At what biaxial strain in the (111) plane does FeSi (P2_13) have a volume per atom of 10.763 Å³, within 0.020 Å³? SevenNet-l3i5 runs in SevenNet are used to find out. Runs are possible only at -2, -1, 0, +1 and +2 %.

A first calculation at 0 % returns 11.014 Å³. The value so far is too high. Since stretching a crystal usually gives it more volume, the next setting is -2 %. It gives 10.774 Å³. Here the search ends, since the result is within the tolerance.